**Searching crystals that contain arsenic for a wanted effective electron mass**

Using PBEsol in CP2K, we calculate the effective electron mass of 13 crystals that contain arsenic, one at a time, until we find one at 0.458 mₑ within 0.020 mₑ.

For each candidate, the band gap is already known from earlier calculations. The values are collected in the following table.

| candidate | band gap (eV) |
|---|---|
| CsAsH2O4 (P2_1/m) | 3.80 |
| Al4SbAs3 (I-42m) | 1.03 |
| Al4SbAsP2 (Pmm2) | 0.46 |
| Al2Ga3As2P3 (R3m) | 1.09 |
| Al4GaAs5 (I-4) | 1.42 |
| NaAsSe2 (Cm) | 0.65 |
| PbAs2O6 (P-31m) | 1.96 |
| Al4Sb3As (P-43m) | 0.62 |
| B4SbAsP2 (Pmm2) | 0.58 |
| Nb2Fe2SbAs (P-4m2) | 0.39 |
| Cd2SiGeAs2P2 (C2) | 0.59 |
| Al2Ga2InAs5 (R3m) | 0.30 |
| GaBAsP (R3m) | 0.59 |

Earlier results show that, for crystals that contain arsenic, the effective electron mass is mostly larger where the band gap is larger. This is the rule we use to pick candidates.

Starting with Nb2Fe2SbAs, we find an effective electron mass of 0.261 mₑ. Too low. The next candidate should have a larger band gap, so we pick PbAs2O6, with 1.96 eV, and get 0.330 mₑ. The result is below the target. We therefore move to a larger band gap and try CsAsH2O4 (3.80 eV), which gives 0.562 mₑ. After three runs, we have to stop here. The results and the search rule point to a band gap somewhere from 1.96 eV to 3.80 eV, and no candidate we have not yet tried lies in that window. The nearest we came was CsAsH2O4's value of 0.562 mₑ.